Search for a transverse speed of sound target among crystals of space group I-42m

Problem: which of 11 crystals of space group I-42m has a transverse speed of sound of 1.581 km/s within 0.040 km/s? The transverse speed of sound is calculated one candidate at a time with PBEsol in the unnamed plane-wave code. The mean atomic mass of each candidate, known beforehand, is given in the table.

```
candidate   mean atomic mass (u)
Al4GeSb2Te                  69.0
Zn2AlCuTe4                  91.5
Cu2AgPSe4                   72.7
Zn2AlAgO4                   41.2
Mg2GaAgTe4                  92.1
MgCu2GeTe4                  91.8
CdAg2GeSe4                  89.6
ZnGa2SiAs4                  66.6
MgCd2HgSe4                  95.7
Mg2AlAgS4                   39.0
CdAu2GeTe4                 136.2
```

For crystals of space group I-42m, earlier results indicate that the transverse speed of sound is mostly lower where the mean atomic mass is higher. The search uses this as a guide. The first run, on Zn2AlAgO4, yields 2.240 km/s. The result exceeds the target. The next candidate has a higher mean atomic mass: Cu2AgPSe4 (72.7 u), giving 1.912 km/s. A linear estimate gives about 104.5 u for the mean atomic mass required. Among the candidates not yet calculated, MgCd2HgSe4 is closest at 95.7 u. Its result is 1.614 km/s. This is the crystal sought. The search is complete after three runs.